The aim is to find the thickness of a hydrogen-capped film with (001) faces that brings the band gap of Ge (diamond) to 1.25 eV, to within 0.04 eV. Each run is a calculation with PBE in PySCF 2.15.1. Structural relaxation was done beforehand with PBEsol, a different method from that of the calculations themselves. Calculations are available only at 5.7, 7.1, 8.5 and 10 Å.

The search begins at 10 Å, which gives 1.13 eV.

At the first setting, which lies at the edge of the range, the value was too low. The search continues on the only side left, with 8.5 Å, and the result is 1.24 eV. Since the value is now within the tolerance, no further runs are needed. The search took two runs in all.